Which share of Te replaced by Se brings the lattice parameter a of Bi3SbTe6 (single layer) to 4.0603 Å? We accept anything within 0.0100 Å. To find out, we run LDA in CP2K. There are runs at 0, 33.3, 50, 83.3 and 100 %. Those are the only settings we can use.

First try: 50 %. That gives 4.1785 Å.

We are above the target. To learn which way to move, we run at 83.3 %. The result is 4.0984 Å.

Use the last two points for a linear estimate. That gives about 99 %. The available setting nearest to it is 100 %, with 4.0553 Å.

That result falls inside the tolerance. The search ends here, with three runs in total.